Screening crystals that contain molybdenum by formation energy

We search among 12 crystals that contain molybdenum for one with a formation energy of -0.25 eV/atom within 0.04 eV/atom, computing one candidate at a time with r2SCAN in VASP 6.6.1.

Earlier calculations give the mean nearest-neighbour distance for every candidate, as the following table shows.

```
candidate,structure,mean nearest-neighbour distance (Å)
Zr2Mo2C3N,R-3m,2.23
TiMo3N4,P2/m,2.15
AlMoGe,P3_212,2.62
Ti3Nb2MoN6,P4/mmm,2.12
TiMoSi4,P2_1/m,2.47
CrMoN2,P6_3/mmc,2.06
HfNb3Mo2C3,P3m1,2.17
Ta2WMoN4,P3m1,2.18
TiMo2N3,P-6m2,2.15
WMo7N8,Cm,2.15
TiIr3Ru3Mo,P4mm,2.69
HfMoN2,P-6,2.09
```

Among crystals that contain molybdenum, a larger mean nearest-neighbour distance mostly goes with a higher formation energy, according to earlier results. We use this to pick the next candidate.

We begin with WMo7N8 and find -0.52 eV/atom. The result lies below the target. We move to a larger mean nearest-neighbour distance and choose Zr2Mo2C3N (2.23 Å), which yields -0.57 eV/atom. The result for Zr2Mo2C3N moves away from the target, against the rule of thumb. The mean nearest-neighbour distance is not all that counts. We continue the search. Since the result is too low, we go to a larger mean nearest-neighbour distance: TiMoSi4, at 2.47 Å, gives -0.31 eV/atom. To raise the result, we pick AlMoGe, whose mean nearest-neighbour distance is larger at 2.62 Å. The calculation gives -0.27 eV/atom. This crystal is the one the search looks for, and the search ends after four runs.